Calculations with SevenNet-l3i5 in SevenNet are used to determine the share of In replaced by Cd at which In4SbAs3 (P-43m) reaches a lattice parameter a of 6.2888 Å, allowing a deviation of 0.0008 Å. Calculations are available only at 0, 6.25, 12.5 and 25 %, so the answer can be given only in terms of these settings.

At 0 %, the initial run produces 6.2970 Å. With the first run at one end of the range producing a value that was too high, only settings lying on one side were left to examine. Of these, 6.25 % came next, and the result was 6.2885 Å. This lies within the tolerance of the target, and the search therefore ends here.